The target is a minimum direct gap of 4.408 eV ± 0.008 eV for Zr4HfO10 (R-3m). The pressure is varied and each setting is evaluated with r2SCAN+D3(BJ) in the unnamed plane-wave code. Input structures were relaxed with PBEsol in a separate step. Calculations are available only at the following settings: 0, 4, 8 and 12 GPa.

The search starts at 0 GPa, giving 4.297 eV. An extreme setting was tried first. Its result was too low, which leaves only the settings on one side of it. Of these, 8 GPa is run next and gives 4.407 eV. This agrees with the target within the tolerance. The search ends after two runs.